To find which of 12 films that contain antimony reaches an ionisation energy of 4.98 eV within 0.03 eV, the candidates are calculated one after another with VASP at the r2SCAN level. The band gap of each candidate is known from earlier calculations and is listed in the following table.

```
candidate           crystal structure    film  band gap (eV)
Ga4Sb3As(010)                      Cm   6.4 Å            0.3
AlGa4Sb2As3(11-20)                R3m   6.2 Å            0.4
Al4Sb3As(11-20)                   R3m   4.3 Å            1.9
Al4InSb4P(100)                    I-4  19.2 Å            0.8
AlGa2Sb2As(100)                  Imm2   8.6 Å            0.7
CaSb2O6(11-20)                  P-31m  10.6 Å            2.4
La2SbTe3(100)                  P4/nmm   8.8 Å            0.4
Ga6Sb2AsP3(100)                    C2  18.4 Å            1.0
Ga2SbP(11-20)                    P3m1   8.1 Å            1.3
In4CdSb4S(11-20)                  R3m   9.1 Å            1.2
AlGa2Sb3(100)                    Imm2   4.3 Å            1.4
Al5GaSb6(010)                      Cm  19.8 Å            0.9
```

Earlier results for films that contain antimony point to a common trend: where the band gap is larger, the ionisation energy is mostly higher as well. This relation guided the choice of candidates.

The first calculation, for Ga2SbP(11-20), returns 5.15 eV.

As the result exceeds the target, the search turns to a crystal with a smaller band gap, namely In4CdSb4S(11-20) (1.2 eV), and obtains 4.96 eV.

This value matches the target of 4.98 eV within the tolerance, so this crystal is the one sought.